Target: a transverse speed of sound of 2.327 km/s, within 0.090 km/s. Candidates: 12 crystals that contain indium. Each is calculated in turn with PET-MAD-S 1.6 in UPET. Input data: the mean nearest-neighbour distance of each candidate, from earlier calculations.

| candidate | structure | mean nearest-neighbour distance (Å) |
|---|---|---|
| ScInN2 | Pmmm | 2.26 |
| Ga2In2SbAs3 | Pm | 2.53 |
| In2B3N5 | C2 | 1.61 |
| AlInSbP | Pm | 2.52 |
| AlIn3Sb3As | R3m | 2.64 |
| In5AgAu4 | Pm | 2.78 |
| Li2In2SeS3 | C2 | 2.46 |
| Al2In4PN5 | P3m1 | 2.08 |
| AlInBiP | R3m | 2.60 |
| Al5InSb2As4 | Pm | 2.52 |
| Zr3InN4 | Pm-3m | 2.31 |
| GaIn2Sb2N | P3m1 | 2.42 |

Among crystals that contain indium, a larger mean nearest-neighbour distance mostly goes with a lower transverse speed of sound. Earlier results show this. The search uses it as a guide. Run 1: Zr3InN4. Result: 3.934 km/s. Too high. The next pick is In5AgAu4, whose mean nearest-neighbour distance is larger, at 2.78 Å. It gives 1.024 km/s. A straight line through the last two results puts the target at a mean nearest-neighbour distance of about 2.57 Å. Among those left, AlInBiP comes nearest, at 2.60 Å. It gives 2.014 km/s. Linear estimate: mean nearest-neighbour distance of about 2.54 Å. Nearest remaining candidate: Ga2In2SbAs3, at 2.53 Å. Result: 2.298 km/s. This crystal matches the target of 2.327 km/s. The search is complete after four runs.